Which strain along [100] under uniaxial stress brings the uniaxial stress of ScTaO4 (I-4m2) to -9.392 GPa, within 0.900 GPa, was established by successive PBEsol calculations with VASP. Only the settings -3, -1.5, +1.5 and +3 % can be examined, as the runs are restricted to these values.

Starting at -1.5 %, the calculation gives -4.785 GPa.

It is known that more stretching needs more tensile stress. As the result so far was too high, the search continued with -3 %, yielding -9.508 GPa.

This is close enough to the target of -9.392 GPa, and the search ended after two runs.